## Crystals that contain tin: screening for a given formation energy

Goal: find which of 10 crystals that contain tin comes to a formation energy of -2.349 eV/atom, within 0.080 eV/atom. I ran PBE+U in VASP 6.6.1, one candidate after another.

Earlier calculations already give the volume per atom for all candidates. Here they are:

| candidate | volume per atom (Å³) |
|---|---|
| NaMnSnO4 (Cmcm) | 13.2 |
| Mn4Sn2Sb2O13 (P1) | 13.6 |
| CsFeSnO4 (Imm2) | 21.6 |
| Gd4Mn3Ga8Sn8 (P4/mmm) | 21.6 |
| Eu5Ni6Sn14Pb4 (F-43m) | 24.8 |
| SrCoSn2O6 (C2/c) | 13.8 |
| CaCoSn2O6 (C2/c) | 13.2 |
| TlFeSn2O6 (P4mm) | 14.9 |
| LiVSnO4 (Imma) | 12.0 |
| FeSn3O2F10 (C2/m) | 13.5 |

The choice follows a trend seen earlier among crystals that contain tin, where a larger volume per atom mostly goes with a higher formation energy.

The search starts at Mn4Sn2Sb2O13, whose formation energy is -1.926 eV/atom. Since the result is above the target, I picked NaMnSnO4, with a smaller volume per atom of 13.2 Å³. Its result is -1.868 eV/atom. NaMnSnO4 broke the rule of thumb, moving away from the target, so volume per atom is only a rough guide. The search continued. Since the result is above the target, I picked LiVSnO4, with a smaller volume per atom of 12.0 Å³. Its result is -2.335 eV/atom. That matches the target of -2.349 eV/atom within the tolerance, so this crystal is the one, found after three runs.